The task is to find the pressure at which Na6GeS (P-6m2) has a lattice parameter c of 8.859 Å, to within 0.020 Å. The calculations use PBEsol in GPAW 26.7.0. Our choice is restricted to 0, 1, 2 and 4 GPa, because these are the only settings at which a run can be done.

The first run, at 4 GPa, gives 8.527 Å. The current value is too low, and since pressure usually shortens the lattice parameters, we choose 1 GPa for the next run. It yields 8.851 Å. This is close enough to 8.859 Å, so the search is complete after two runs.